Question: which pressure gives ZrH (P4_2/mmc) a lattice parameter a of 3.2493 Å, to within 0.0060 Å? Runs with UPET 0.3.1 at the PET-OMat-S level settle it. The calculations are limited to 0, 3, 6 and 12 GPa.

The first run, at 6 GPa, gives 3.1933 Å. The value so far is too low. Since pressure usually shortens the lattice parameters, the next setting is 3 GPa, which gives 3.2216 Å. A linear estimate from the last two runs puts the target at about 0.1 GPa, so we run the closest setting, 0 GPa, and get 3.2531 Å. That is within tolerance, so no further run is needed. The search took three runs.